Which of 12 crystals of four elements has a volume per atom of 15.648 Å³, within 0.200 Å³? The volume per atom is calculated for one candidate at a time, with MACE-MPA-0 in MACE.

The mean atomic mass is known for all candidates. It is listed below.

\begin{tabular}{lrr}
\hline
candidate & structure & mean atomic mass (u) \\
\hline
Mn3CoIr2Ge6 & Cmmm & 87.0 \\
La2TiRuO6 & P4/mmm & 52.3 \\
CoRuSiGe & Pmn2\_1 & 65.2 \\
YTi2TaO8 & I-4m2 & 41.1 \\
Sc3Ta3Al2N2 & Amm2 & 76.0 \\
Li2PbAsN & P4/mmm & 62.0 \\
AlGa2BN4 & Cm & 29.2 \\
HfTaMoC3 & P3m1 & 81.9 \\
TiNbMoSi6 & P2 & 45.0 \\
Mn6Zn2CN & P4/mmm & 48.6 \\
NaSbTeSe & R3m & 87.8 \\
Li2GaRhO4 & P-3m1 & 31.3 \\
\hline
\end{tabular}

Among crystals of four elements, a higher mean atomic mass mostly goes with a larger volume per atom. This follows from earlier results and guides the search.

First, CoRuSiGe is calculated. The result is 13.607 Å³. The value falls short of the target. Sc3Ta3Al2N2, whose mean atomic mass is higher at 76.0 u, is calculated next. It gives 15.812 Å³. This is the crystal we were looking for. No more candidates are needed.